Using the unnamed code with PBE, we determined which biaxial strain in the (001) plane brings the effective electron mass of ZrHf3O8 (P-42m) to 1.009 mₑ, allowing a deviation of 0.010 mₑ. Runs are available at -2.25, -1.5, -0.75 and 0 % and at no other settings.

A calculation at 0 % gives a value of 0.914 mₑ. Since the first run was made at an extreme setting and the value obtained was too low, the remaining settings all lie on one side. Of these, −0.75 % is the next, and it gives 0.945 mₑ. A linear estimate based on the last two points places the target near −2.30 %. We therefore ran at −2.25 %, the closest setting available, and obtained 1.052 mₑ. A straight line through the last two runs reaches the target at about −1.65 %. The nearest available setting is −1.5 %, which gives 0.983 mₑ. Settings −2.25 % and −1.5 % are adjacent among those available, and the target of 1.009 mₑ lies between their results, yet neither result falls within the tolerance. The closer of the two is −1.5 %, with 0.983 mₑ. A linear interpolation between the two results reaches the target at about −1.78 %.